The goal is to find, among 11 crystals that contain copper, one with a density of 7.28 g/cm³ to within 0.10 g/cm³. We compute the density candidate by candidate, using PBE in VASP. Each candidate comes with a known mean atomic mass:

| candidate | structure | mean atomic mass (u) |
|---|---|---|
| CuGeF3 | cubic perovskite | 39 |
| NiCu2O3 | P6/mmm | 39 |
| Al4Cu | Im-3m | 34 |
| Cu2BiS2 | I4/mmm | 80 |
| BaCuGe | P-6m2 | 91 |
| CuGe | P4/mmm | 68 |
| Al2Cu3 | P-6m2 | 49 |
| CuH2 | P6/mmm | 22 |
| CuSb2 | C2/m | 102 |
| HfCuP2 | P6/mmm | 76 |
| Cu6O | Fm-3m | 57 |

So for crystals that contain copper, earlier results say the mean atomic mass and the density mostly rise together. A higher mean atomic mass tends to mean a higher density, and we pick on that basis.

Starting with CuH2, we get a density of 5.71 g/cm³.

This undershoots. The search turns to Al2Cu3, whose mean atomic mass is higher at 49 u. The result is 6.08 g/cm³.

The result lies below the target. The next candidate therefore has a higher mean atomic mass, namely HfCuP2 at 76 u, and gives 6.62 g/cm³.

Below the target. Next is BaCuGe, whose mean atomic mass is higher at 91 u, giving 5.66 g/cm³.

So BaCuGe is a step the wrong way, which tells us there's more to this than the mean atomic mass. The next candidate is CuSb2, selected for its higher mean atomic mass of 102 u, since the previous value was too low. Its result is 7.30 g/cm³.

This is the crystal that meets 7.28 g/cm³, and we stop.